Calculations with LDA in VASP 6.6.1 seek the biaxial strain in the (0001) plane at which the static permittivity of AlGaO3 (R3c) equals 13.92, within 0.10. Calculations are available only at 0, +1.2, +2.4 and +3.6 %.

The first run is made at 0 %. The result is 11.81. A result that is too low at an extreme setting leaves settings on one side only. The search therefore continued with +2.4 %. This run gave 13.10. A linear estimate from the last two runs puts the target near +3.9 %. The closest setting is +3.6 %, which gives 13.91. The value is within the tolerance of the target, so the search stopped.